Which of 13 crystals of two elements has a longitudinal speed of sound of 5.975 km/s, within 0.060 km/s? We calculate the longitudinal speed of sound for one candidate at a time with MEAM in LAMMPS 22 Jul 2025.

Each candidate's mean atomic mass is already available. The table lists it.

| candidate | mean atomic mass (u) |
|---|---|
| Fe7Co (Cmmm) | 56.23 |
| CoCu3 (Cmcm) | 62.39 |
| MnCo3 (Cmmm) | 57.93 |
| AlNi (CsCl type) | 42.84 |
| Ti7V (P-6m2) | 48.25 |
| MnCo3 (C2/m) | 57.93 |
| Fe3Ni (Fm-3m) | 56.56 |
| MnFe3 (P2/m) | 55.62 |
| FePd3 (I4/mmm) | 93.78 |
| Co7Ni (Fm-3m) | 58.90 |
| MnCo3 (P-6m2) | 57.93 |
| SiC (P6_3mc) | 20.05 |
| Co3Pd2 (I4/mmm) | 77.93 |

Within crystals of two elements, earlier results show that the longitudinal speed of sound is mostly lower when the mean atomic mass is higher. Candidates are chosen with this in mind.

For AlNi, the first candidate, the calculation gives 6.537 km/s. The result exceeds the target. We pick a crystal with a higher mean atomic mass, MnFe3 at 55.62 u, and obtain 5.853 km/s. The value is too low. Ti7V, with a lower mean atomic mass of 48.25 u, comes next and gives 6.011 km/s. This crystal meets the target of 5.975 km/s, and the search stops here.